Which of 13 crystals that contain nickel reaches a longitudinal speed of sound of 5.575 km/s, within 0.070 km/s? Candidates are calculated one after another with PET-OMat-S in UPET.

The candidates, with their known mean atomic mass:

```
candidate          mean atomic mass (u)
ZrTiNi8As4 (Cmmm)                  64.9
Fe2CoNi (Cmcm)                     57.3
NiPtMo2 (Pmmm)                    111.4
CoNi2Cu (R3m)                      60.0
NbNi2PtSi4 (Pm)                    64.7
Zr2TiNiSi4 (Pm)                    50.2
CoNiPtSi6 (Imm2)                   53.5
Mn2FeNi (P4/mmm)                   56.1
AlNiCu (Imm2)                      49.7
Al4Ni2IrRu (Pmm2)                  64.8
Y2MgCdNi (Cmmm)                    74.6
Al2CoNi5 (I4/mmm)                  50.8
In2NiPd (C2/m)                     98.7
```

Among crystals that contain nickel, a higher mean atomic mass has mostly gone with a lower longitudinal speed of sound in earlier results. The search uses this to choose candidates.

The search starts with Al2CoNi5: longitudinal speed of sound is 6.146 km/s.

ZrTiNi8As4 follows, chosen for its higher mean atomic mass of 64.9 u. Result: 5.526 km/s.

With this result inside the tolerance, this crystal is the answer. The search ends.